**Formation energy of crystals that contain gallium: locating a target value**

Among 12 crystals that contain gallium, we look for one with a formation energy of -1.56 eV/atom, to within 0.05 eV/atom. Candidates are calculated one after another with LDA in GPAW. The table gives the volume per atom of the candidates, taken from earlier calculations.

\begin{tabular}{lrr}
\hline
candidate & structure & volume per atom (Å³) \\
\hline
Ga4CuRu & Pmmm & 14.915 \\
GaInAsP & Pmm2 & 23.419 \\
Al5GaN6 & P3m1 & 10.482 \\
GaN & zinc blende & 11.513 \\
Al2GaAs3 & Cmc2\_1 & 22.355 \\
GaSb & wurtzite & 27.573 \\
AgGaS2 & I-42d & 20.509 \\
GaTlAsP & R3m & 24.220 \\
ScGaN2 & P3m1 & 12.554 \\
GaIn7As8 & Pm & 26.580 \\
GaInSe2 & P-6m2 & 25.576 \\
AlGaAu & half-Heusler & 17.836 \\
\hline
\end{tabular}

Among crystals that contain gallium, a larger volume per atom has mostly gone with a higher formation energy in earlier results. The search uses this as a guide.

1. The first candidate is GaInAsP. Its formation energy comes out at -0.26 eV/atom.
2. Too high. Next is a crystal with a smaller volume per atom, namely Al5GaN6 (10.482 Å³), which gives -1.53 eV/atom.

This crystal meets the target -1.56 eV/atom within the tolerance, so it is the one sought. The search ends after two runs.